For Sr2ZrTiO6 (Fm-3m), the biaxial strain in the (111) plane is varied until the mean nearest-neighbour distance reaches 2.1510 Å within 0.0020 Å, with each run calculated by rigid-ion Morse in LAMMPS 22 Jul 2025. The choice is limited to -2, -1, 0, +1 and +2 %, because runs were possible only at these settings.

Starting at 0 % gives a value of 2.1472 Å.

Up to this point the value was too low. It is known that stretching a crystal usually moves its atoms apart, so the search moved to +2 % and obtained 2.1579 Å.

A straight line through the last two runs reaches the target at about +0.7 %. The nearest available setting is +1 %, which gives 2.1523 Å.

This is within the tolerance, so the search ended after three runs.